### A search among crystals that contain zirconium for a given Debye temperature

To find a crystal among 11 crystals that contain zirconium whose Debye temperature equals 610.4 K within 20.0 K, we calculated the Debye temperature candidate by candidate using PBEsol in VASP 6.6.1.

Values of the volume per atom for all candidates are available from earlier calculations and are listed below.

| candidate | structure | volume per atom (Å³) |
|---|---|---|
| ZrSeO | P4/nmm | 14.63 |
| ZrTaSi2 | P4/mmm | 17.69 |
| ZrTiCo2Sb2 | P-4m2 | 17.35 |
| ZrPtGe2 | P4/nmm | 16.96 |
| ZrHfGe2 | P4/mmm | 19.57 |
| Zr2TaB6 | R-3m | 9.69 |
| ZrNb2B6 | R-3m | 9.40 |
| ZrAs | rock salt | 19.78 |
| CaZrO3 | cubic perovskite | 13.79 |
| ZrV3 | Fm-3m | 14.99 |
| ZrHfGe2O8 | I-4 | 10.30 |

For crystals that contain zirconium, a larger volume per atom has mostly been found alongside a lower Debye temperature in earlier results, which informed the order in which candidates were examined.

The initial calculation, for ZrV3, gives 267.4 K. As the value lies below the target, the search continued with ZrNb2B6, which has a smaller volume per atom of 9.40 Å³ and gives 900.6 K. This is above the target, so we turned to a crystal with a larger volume per atom, namely ZrSeO (14.63 Å³), which gives 473.6 K. A straight line through the last two results puts the target at a volume per atom of about 12.95 Å³. Of the candidates left, CaZrO3 comes nearest, with 13.79 Å³. It gives 622.2 K. The crystal thus meets the target of 610.4 K within the tolerance and is the one the search was aimed at.